This page follows a search among 11 crystals of space group P3m1 for a volume per atom of 21.3 Å³, within 0.7 Å³. Each candidate gets its own LDA calculation in Quantum ESPRESSO 7.5. For each candidate we already know the mean atomic mass, as listed below.

```
candidate  mean atomic mass (u)
WMoSi2C4                     48
SiSnPbC                      92
Hg2TeSe                     152
Ga5InSbN5                    55
La5ScO9                      59
La2AsN                       92
HfSiSnC                      84
InCoTeSe                     95
Hg2SeS                      128
Al3BN4                       18
Hg6SeS5                     120
```

The choice of candidates follows earlier results for crystals of space group P3m1, in which those with a higher mean atomic mass mostly show a larger volume per atom.

We begin with HfSiSnC and obtain a volume per atom of 17.2 Å³.

The value falls short, and InCoTeSe (mean atomic mass 95 u, which is higher) comes next, giving 21.1 Å³.

The search therefore ends with this crystal as the one we are looking for.